My aim was to find the share of As replaced by Sb for which the volume per atom of Ga2In2As3P (Pmm2) comes to 29.68 Å³ with an accuracy of 0.20 Å³. I did this with PBE in VASP. Runs were possible only at 0, 16.7, 50, 83.3 and 100 %, so I had to choose from these values.

The first calculation was at 0 %, and the result was 25.81 Å³. The starting setting was already at the limit of the range, and the value was too low, so only one direction was left to search. The run with 50 % gave 28.11 Å³. I drew a straight line through my last two results, which crosses the target near 84 %. The nearest setting available was 83.3 %, giving 29.74 Å³. The result is within the tolerance, which ended the search after three runs.